Determination of the strain along [0001] under uniaxial stress that yields a target band gap in CdSnPb2Se4 (R3m)

This study seeks the strain along [0001] under uniaxial stress that brings the band gap of CdSnPb2Se4 (R3m) to 0.613 eV, within 0.005 eV, by means of HSE06 calculations with the unnamed code. Calculations could be carried out only at -1.6, -0.8, 0, +0.8 and +1.6 %.

The search starts at -0.8 % and returns 0.633 eV. The value lies above the target. To establish the direction of change, a second run at -1.6 % is made, giving 0.611 eV. The result agrees with the target of 0.613 eV within the tolerance, which concludes the search.